**Looking through crystals of space group C222 for a set band gap**

The task is to find, among 10 crystals of space group C222, one with a band gap of 4.27 eV, give or take 0.20 eV. Each candidate is calculated in turn with GLLB-SC in GPAW. The geometries used here were relaxed in advance with r2SCAN.

For every candidate, the mean atomic mass is already known:

| candidate | mean atomic mass (u) |
|---|---|
| ZnBe2Br6 | 62.5 |
| ZrHfTi2O8 | 41.1 |
| Si2GeO6 | 25.0 |
| ZrSi2O6 | 27.0 |
| ZrHf2TiO8 | 52.0 |
| ZnBe2F6 | 21.9 |
| Al2GaN3 | 27.6 |
| ScNb2AlO8 | 32.1 |
| ZnBe2Cl6 | 32.9 |
| ZnBe2H6 | 9.9 |

In earlier results for crystals of space group C222, those with a higher mean atomic mass mostly had a smaller band gap. This rule shapes which candidate comes next.

The first calculation is for ZnBe2H6. It yields 8.41 eV. That is too high, so the next candidate should have a higher mean atomic mass. The choice is ZrHfTi2O8, whose mean atomic mass is 41.1 u. It gives 4.39 eV. The result falls within the tolerance. This is the crystal the search set out to find.